### Which strain along [010] under uniaxial stress yields the wanted volume per atom for Nb2AsP (Imm2)

At what strain along [010] under uniaxial stress does Nb2AsP (Imm2) have a volume per atom of 16.333 Å³, within 0.010 Å³? PBEsol runs in VASP 6.6.1 are used to find out. At -1.5, 0, +1.5 and +3 % a run is possible, and at no other setting.

Starting at +3 % yields 16.475 Å³. Because stretching a crystal usually gives it more volume, a value that is too high calls for a move toward 0 %. There the result is 16.332 Å³. Close enough to 16.333 Å³. The search stops after two runs. Interpolation between the runs puts exactly 16.333 Å³ at roughly +0.02 %.